The target is a mean nearest-neighbour distance of 2.6457 Å for Ge (diamond), with a tolerance of 0.0200 Å. The setting varied is the share of Ge replaced by Sn. Each run uses PET-OMAD-S in UPET. Calculations could be carried out at 0, 25, 50, 87.5 and 100 % and at no other settings.

The first run, at 87.5 %, gives 2.7356 Å.
The value is too high. A single run cannot show the trend, so we also run at 100 %. That gives 2.8272 Å.
Reversing direction, we run at 50 %. It returns 2.6460 Å.
This is close enough to the target value of 2.6457 Å. The search therefore ends.